At which strain along [001] under uniaxial stress does the mean nearest-neighbour distance of MgIn (P4/mmm) reach 3.186 Å, within 0.001 Å? This is determined here through LAK calculations in VASP. Only the settings -1.5, -1, -0.5 and 0 % are accessible to the calculations.

The first run, at -1.5 %, gives 3.175 Å. At this stage the result is too low. It is known that stretching a crystal usually moves its atoms apart. The search therefore moves to -0.5 %, where the value is 3.186 Å. The value is sufficiently close to the target of 3.186 Å, and the search is complete after two runs.